At which biaxial strain in the (001) plane does ZnTe (zinc blende) reach a band gap of 1.590 eV, within 0.010 eV? r2SCAN calculations in VASP answer this. The search is restricted to the settings 0, +1, +2 and +3 %.

At +1 %: 1.691 eV. The value exceeds the target. A second run at +3 %, to find the direction, gives 1.503 eV.

A straight line through the last two runs reaches the target near +2.1 %. The nearest available setting, +2 %, gives 1.595 eV. This is within the tolerance of the target, so the search ends.